For Si3N4 (Fd-3m), the share of Si replaced by Ge was sought at which the density equalled 6.510 g/cm³ to within 0.100 g/cm³. The density was calculated with r2SCAN using VASP. Runs were possible only at the following settings: 0, 33.3, 50, 83.3 and 100 %.

The search began at 0 %, where the result was 4.032 g/cm³. Since the first run already lay at an end of the range and fell below the target, the remaining choices lay on a single side. The search moved to 50 %, where the result was 5.387 g/cm³. Continuing in the same direction, the next calculation was carried out at 83.3 % and gave 6.135 g/cm³. A linear estimate from the last two runs placed the target near 100 %. The run was made at the closest available setting, 100 %, and gave 6.478 g/cm³. As this was within the tolerance, the search stopped at that point.

The runs were made in the order shown in the table below.

```json
[
  {"share replaced (%)": 0, "density (g/cm³)": 4.032},
  {"share replaced (%)": 50, "density (g/cm³)": 5.387},
  {"share replaced (%)": 83.3, "density (g/cm³)": 6.135},
  {"share replaced (%)": 100, "density (g/cm³)": 6.478}
]
```